Calculations with rSCAN in VASP 6.6.1 were used to find the biaxial strain in the (0001) plane giving LiAlO2 (R-3m) a density of 3.61 g/cm³, within 0.01 g/cm³. Runs were possible only at the following settings: -2.4, -1.2, 0, +1.2 and +2.4 %.

The first run, at +1.2 %, gave 3.38 g/cm³. With the value so far too low, the search moved to the side indicated by the physics, because stretching a crystal usually lowers its density. The run at 0 % gave 3.45 g/cm³. The last two runs, joined by a straight line, met the target near -2.7 %. The next run used -2.4 %, as near as was available, and gave 3.60 g/cm³. The result fell within the tolerance, and no further runs were needed.

The following table lists the runs in the order they were made.

\begin{tabular}{lr}
\hline
strain (\%) & density (g/cm³) \\
\hline
1.2 & 3.38 \\
0 & 3.45 \\
-2.4 & 3.60 \\
\hline
\end{tabular}